The question is which of 10 crystals of three elements has a band gap of 3.700 eV, within 0.100 eV. I calculated the band gap one candidate at a time with GLLB-SC in GPAW. I took the crystal structures from an earlier relaxation with r2SCAN and did not relax them again. I started from the mean atomic mass, which is known for all candidates:

```json
[
  {"candidate": "SrPH (R3m)", "mean atomic mass (u)": 39.9},
  {"candidate": "Zn2TeS (R3m)", "mean atomic mass (u)": 72.6},
  {"candidate": "Si2Ge3Sn (I-4m2)", "mean atomic mass (u)": 65.5},
  {"candidate": "NaCO2 (P2_1/c)", "mean atomic mass (u)": 16.7},
  {"candidate": "Si2Ge3Sn (Imm2)", "mean atomic mass (u)": 65.5},
  {"candidate": "Ga2BP3 (Imm2)", "mean atomic mass (u)": 40.5},
  {"candidate": "Zr2CN4 (P-3m1)", "mean atomic mass (u)": 35.8},
  {"candidate": "HfAl2Ru (F-43m)", "mean atomic mass (u)": 83.4},
  {"candidate": "AlAgO2 (R-3m)", "mean atomic mass (u)": 41.7},
  {"candidate": "Ge2SnTe3 (Cm)", "mean atomic mass (u)": 107.8}
]
```

Earlier results for crystals of three elements suggest that the band gap is mostly smaller when the mean atomic mass is higher. That guided my choice.

I started with SrPH, which gives 2.196 eV. The value is too low, so NaCO2 is tried next for its lower mean atomic mass of 16.7 u. It gives 5.676 eV. The straight line through the last two points hits the target around a mean atomic mass of 29.9 u. Zr2CN4 is closest among the rest, with 35.8 u, and gives 3.757 eV. So this is the crystal I was looking for.